## Maximum zone-centre phonon frequency without LO shift of LiNbO2 (P6_3/mmc) against biaxial strain in the (10-10) plane, aiming for a target value

For LiNbO2 (P6_3/mmc), at which biaxial strain in the (10-10) plane does the maximum zone-centre phonon frequency without LO shift come to 699.1 cm⁻¹ within 2.0 cm⁻¹? This is settled by SOGGA calculations in VASP. Worth bearing in mind that runs are limited to -2, -1, 0, +1 and +2 %.

The first run, at 0 %, gives 708.3 cm⁻¹.
The value is above the target. With only one point the direction is unknown, so we try +2 %, which gives 692.2 cm⁻¹.
A straight line through the last two runs reaches the target at about +1.1 %. The nearest setting available is +1 %, which gives 700.1 cm⁻¹.
That is within the tolerance of the target, so the search stops here after three runs.